**Which of the films that contain germanium has the wanted ionisation energy?**

Among 10 films that contain germanium, we look for one with an ionisation energy of 7.71 eV, within 0.10 eV. The ionisation energy is calculated with LDA using Quantum ESPRESSO, for one candidate after another. Before these calculations, the structures had been relaxed with another method, PBE.

The table below lists the band gap of each candidate, taken from earlier calculations.

| candidate | crystal structure | film | band gap (eV) |
|---|---|---|---|
| GeTe(11-20) | R3m | 16.9 Å | 0.63 |
| GeO2(001) | P4_32_12 | 9.1 Å | 1.80 |
| Ge15P2N18(0001) | – | 8 Å, P at the surface | 0.91 |
| Ga2SiGeO7(010) | Cm | 8.1 Å | 1.80 |
| Ge15Sb2N18(0001) | – | 8 Å, Sb at the surface | 0.71 |
| Si2GeC(11-20) | P3m1 | 7.1 Å | 0.31 |
| Ge15As2N18(0001) | – | 8 Å, As at the surface | 0.84 |
| Sc2GeTe4(100) | I-4m2 | 5.9 Å | 0.82 |
| SiGe(0001) | R-3m | 6.5 Å, H-capped | 1.22 |
| Si4Ge(001) | C2/m | 8.3 Å, H-capped | 1.41 |

Among films that contain germanium, earlier results show a general pattern: where the band gap is larger, the ionisation energy is mostly higher as well. This helps guide the search.

The first candidate is Ge15As2N18(0001), with an ionisation energy of 5.77 eV.

That is too low, so the next candidate should have a larger band gap: Ga2SiGeO7(010), at 1.80 eV. It gives 7.72 eV.

That is close enough to 7.71 eV, and the search ends with this crystal.